Suppose a shear modulus of 8.2 GPa is required, within 2.0 GPa. Which of 11 crystals of space group P-43m provides it? We calculate candidates one at a time, using UPET with PET-OMat-S. Here are the candidates together with their mean nearest-neighbour distance, taken from earlier calculations.

```
candidate    mean nearest-neighbour distance (Å)
Mg3Ag2Se4                                   2.66
Zr3TiCo4Sb4                                 2.61
MnInNiAu                                    2.66
Mg3CdS4                                     2.48
Mg3Ag2S4                                    2.54
Co4Mo4SiGe3                                 2.42
NaLi7Se4                                    2.62
Mg3Ag2Te4                                   2.84
YSc3Pt4Bi4                                  2.83
Na3AgI4                                     2.97
Mg3Cu3Sb4                                   2.69
```

To guide the choice, we use a trend from earlier results for crystals of space group P-43m: those with a larger mean nearest-neighbour distance mostly have a lower shear modulus.

The first candidate is Mg3CdS4, whose shear modulus comes out as 18.7 GPa. To bring the value down, Zr3TiCo4Sb4 is calculated (mean nearest-neighbour distance 2.61 Å, larger): 77.7 GPa. The value for Zr3TiCo4Sb4 went the wrong way, which shows that mean nearest-neighbour distance alone does not decide the outcome. We go on. To bring the result down, the search picks a crystal with a larger mean nearest-neighbour distance: Na3AgI4 (2.97 Å). It gives 2.1 GPa. To bring the value up, the next candidate has a smaller mean nearest-neighbour distance: Mg3Ag2Te4 (2.84 Å). It returns 7.4 GPa. This is the crystal we were looking for, so the search ends.